Among 13 films with (11-20) faces, a crystal with a surface energy of 0.61 J/m² (tolerance 0.10 J/m²) was sought. Each candidate was calculated in turn with PBEsol in VASP 6.6.1.

Earlier calculations had given the following values of mean nearest-neighbour distance for the candidates.

| candidate | crystal structure | film | mean nearest-neighbour distance (Å) |
|---|---|---|---|
| NbB2(11-20) | P6/mmm | 6.2 Å | 1.9652 |
| Ca2IN(11-20) | R-3m | 5.6 Å | 2.5253 |
| Y2ScAlO6(11-20) | P-6m2 | 7.0 Å | 1.9632 |
| TiAlN2(11-20) | P3m1 | 4.7 Å | 1.8581 |
| MgBC(11-20) | P-6m2 | 10.0 Å | 1.8700 |
| ScCuS2(11-20) | P3m1 | 3.7 Å | 2.2710 |
| ZrNbC2(11-20) | R-3m | 9.6 Å | 2.1679 |
| Mg3ZnS4(11-20) | R-3m | 7.3 Å | 2.3880 |
| NbSi2B(11-20) | R3m | 6.2 Å | 2.1096 |
| YScO3(11-20) | R3c | 5.5 Å | 2.0667 |
| ZrWC2(11-20) | P-6m2 | 4.6 Å | 2.0774 |
| Zn3Cd2Se2S3(11-20) | R3m | 4.0 Å | 2.3109 |
| Pb5TeSe2S2(11-20) | R-3m | 6.5 Å | 2.8272 |

For films with (11-20) faces, earlier results indicated that the surface energy was mostly lower where the mean nearest-neighbour distance was larger. The search made use of this.

The initial candidate, Zn3Cd2Se2S3(11-20), yielded a surface energy of 0.33 J/m². Since the value fell short of the target, ScCuS2(11-20) was chosen for its smaller mean nearest-neighbour distance of 2.2710 Å. The result was 0.58 J/m². This crystal satisfied the criterion, and the search was closed.